This search goes through 10 crystals of space group P1 to find one with a band gap of 3.311 eV within 0.100 eV. Candidates are calculated one by one using PBE in VASP.

The table below lists the mean nearest-neighbour distance of each candidate, taken from earlier calculations.

```json
[
  {"candidate": "Al3In5O12", "mean nearest-neighbour distance (Å)": 1.978},
  {"candidate": "TaNb3As3P", "mean nearest-neighbour distance (Å)": 2.587},
  {"candidate": "Te7Se2", "mean nearest-neighbour distance (Å)": 2.740},
  {"candidate": "ScAgTeS", "mean nearest-neighbour distance (Å)": 2.572},
  {"candidate": "Y4Sc2AlInN8", "mean nearest-neighbour distance (Å)": 2.183},
  {"candidate": "Si2GePbN4O2", "mean nearest-neighbour distance (Å)": 1.744},
  {"candidate": "In5BAs4P2", "mean nearest-neighbour distance (Å)": 2.385},
  {"candidate": "Ni2PtRuSi2Ge2", "mean nearest-neighbour distance (Å)": 2.378},
  {"candidate": "Na7LiB4O10", "mean nearest-neighbour distance (Å)": 1.708},
  {"candidate": "MgZn2HgSe2S2", "mean nearest-neighbour distance (Å)": 2.436}
]
```

The choice is guided by what earlier results show for crystals of space group P1: where the mean nearest-neighbour distance is larger, the band gap is mostly smaller.

Our first candidate, MgZn2HgSe2S2, gives a band gap of 0.989 eV. To bring the result up, we choose Si2GePbN4O2, whose mean nearest-neighbour distance of 1.744 Å is smaller. Its result is 1.570 eV. We are below the target. The next crystal, Na7LiB4O10, has a smaller mean nearest-neighbour distance (1.708 Å) and gives 3.673 eV. After three runs, the search ends without a match. Going by the results so far and the rule we used to choose candidates, the crystal we want should have a mean nearest-neighbour distance between 1.708 Å and 1.744 Å, but none of the untried candidates falls in that range. The closest result was the one for Na7LiB4O10, at 3.673 eV.